### The biaxial strain in the (0001) plane that gives CaSi2 (R-3m) a chosen mean nearest-neighbour distance

The target is a mean nearest-neighbour distance of 2.6168 Å for CaSi2 (R-3m), within 0.0040 Å. The setting to vary is biaxial strain in the (0001) plane. Each run uses PBE in VASP 6.6.1. The settings at which a calculation may be performed are restricted to -2.4, -1.2, 0, +1.2 and +2.4 %.

A first calculation at 0 % gives 2.6454 Å. So far the result was too high. It is known that stretching a crystal usually moves its atoms apart. That pointed to -2.4 % as the next setting. The run gave 2.6088 Å. Between -2.4 % and 0 % the value crosses the target. A run at -1.2 % is made inside that range. It yields 2.6269 Å. Here the search stops without success. The results for -2.4 % and -1.2 % lie on either side of 2.6168 Å. No setting sits between these two. Neither result falls within the tolerance. Of the two, -2.4 % is closer, giving 2.6088 Å. A linear estimate places the target near -1.9 %.